The aim is to find, among 11 crystals that contain arsenic, one with a volume per atom of 20.111 Å³, within 0.500 Å³. Candidates are calculated one after the other with rev-vdW-DF2 in Quantum ESPRESSO. The candidates and their known mean atomic masses:

```
candidate          mean atomic mass (u)
AlB3As2N2 (Pmm2)                   29.7
GeAs4Te6S (P-3m1)                  97.5
InB5As6 (Amm2)                     51.5
B3AsN2 (P-6m2)                     22.6
Fe2AsPSe6 (Cm)                     69.1
GaB5As3N3 (P-6m2)                  32.5
CdPbAsCl (P3m1)                   107.5
AsP5 (Cm)                          38.3
Ga3AsSeS2 (Cm)                     61.0
NaMg2As2 (R-3m)                    44.3
NbGe2AsTe5 (P3m1)                 105.7
```

The search is guided by earlier results for crystals that contain arsenic, in which a higher mean atomic mass mostly came with a larger volume per atom. The first candidate is GaB5As3N3. Its volume per atom comes out as 13.972 Å³. This is too low, so the next candidate has a higher mean atomic mass: Fe2AsPSe6, with 69.1 u. It gives 20.762 Å³. A straight line through the two latest results gives a mean atomic mass of about 65.6 u. Ga3AsSeS2 comes nearest with 61.0 u, and its result is 23.286 Å³. Ga3AsSeS2 moved the value away from the target. The mean atomic mass is therefore not the only factor, and the search continues. Since the value is above the target, the search moves to a lower mean atomic mass. NaMg2As2, at 44.3 u, yields 23.380 Å³. The result for NaMg2As2 runs against the expected trend. The mean atomic mass does not fully determine the outcome. Further candidates follow. Since the value is above the target, the search moves to a lower mean atomic mass. AsP5, at 38.3 u, yields 20.129 Å³. This matches 20.111 Å³ within the tolerance. The search ends here.